Which of these 9 crystals that contain tellurium has an effective hole mass of 0.150 mₑ, within 0.010 mₑ? I calculated the effective hole mass with PBE in GPAW, one candidate at a time.

For each candidate, the band gap from earlier calculations is as follows.

| candidate | structure | band gap (eV) |
|---|---|---|
| Cd8TeSe3S4 | P3m1 | 0.48 |
| Mg3Cd3Te2SeS3 | P31m | 1.02 |
| CdHgTeS | P2 | 0.44 |
| Zn8TeSe2S5 | Pm | 0.80 |
| ZnCd2Te2Se | P3m1 | 0.40 |
| Ge5SnTe4Se2 | Cm | 0.44 |
| Mg2ZnTe2S | P3m1 | 0.58 |
| Cd6Te5S | Cm | 0.43 |
| NaCuTe | P4/nmm | 0.62 |

Among crystals that contain tellurium, a larger band gap has mostly gone with a larger effective hole mass in earlier results, so I let that guide which candidate to try.

I began with Mg2ZnTe2S and got 0.369 mₑ.

To bring the value down I chose ZnCd2Te2Se, with a smaller band gap (0.40 eV). It gives 0.150 mₑ.

This crystal is the match, and the search is finished after two runs.